Looking through crystals that contain mercury for the right longitudinal speed of sound

Which of these 16 crystals that contain mercury has a longitudinal speed of sound of 2.919 km/s, within 0.040 km/s? I calculated the longitudinal speed of sound one candidate at a time with PET-OMat-S in UPET. From earlier calculations, the mean nearest-neighbour distance of each candidate is already known:

\begin{tabular}{lr}
\hline
candidate & mean nearest-neighbour distance (Å) \\
\hline
Hg2As3I (C2/c) & 2.66 \\
Ga2HgSe4 (I-4) & 2.50 \\
ZnCd2Hg3Te6 (P3m1) & 2.83 \\
MgZnHg3Te5 (Imm2) & 2.81 \\
Hg2GeSnAs4 (I-4) & 2.57 \\
CdHgSeS (I-4m2) & 2.62 \\
Ga2HgTe4 (I-4) & 2.71 \\
Hg3Te2S (P3m1) & 2.74 \\
GaAgHg2SeS3 (Cm) & 2.43 \\
Hg3Te2Se (Imm2) & 2.78 \\
CdHg5Se6 (Pm) & 2.71 \\
CdHgTeS (P2) & 2.64 \\
Cd2HgS3 (P3m1) & 2.58 \\
GaCuHg2Te4 (I-4) & 2.68 \\
Hg4Te2SeS (P4/mmm) & 2.95 \\
Ca2Hg2SbAs (P4mm) & 2.85 \\
\hline
\end{tabular}

For crystals that contain mercury, previous results show the longitudinal speed of sound is mostly lower where the mean nearest-neighbour distance is larger. We use this to pick the next candidate.

Candidate 1 is ZnCd2Hg3Te6, with a longitudinal speed of sound of 2.864 km/s.

Too low. Going to a smaller mean nearest-neighbour distance, I picked MgZnHg3Te5 (2.81 Å), which gives 2.913 km/s.

That is the one. Finished after two runs.